The question was which of 11 crystals of space group C2/m that contain selenium reaches a volume per atom of 29.2 Å³ within 0.4 Å³, and we answered it by calculating one candidate at a time with PBE in GPAW 26.7.0. For each candidate the mean atomic mass was known beforehand, as the table shows.

| candidate | mean atomic mass (u) |
|---|---|
| MgZnSnSe4 | 75 |
| MgCu2SnSe4 | 73 |
| HgPtSe2 | 138 |
| Ge5Se3S2 | 66 |
| Cd5Te4Se | 115 |
| MgZnSiSe4 | 62 |
| ZnPtSe2 | 105 |
| LiTl2Bi3Se6 | 126 |
| Sn5Te4Se | 118 |
| CsRbLu2Se4 | 111 |
| MgZnGeSe4 | 68 |

The choice is guided by earlier results for crystals of space group C2/m that contain selenium, in which a higher mean atomic mass mostly came with a larger volume per atom.

Starting with Cd5Te4Se, we obtain 27.6 Å³. This is too low, so we turned to a crystal with a higher mean atomic mass: LiTl2Bi3Se6, whose mean atomic mass is 126 u, gives 28.9 Å³. That is close enough to the target, 29.2 Å³, and the search ends with this crystal after two runs.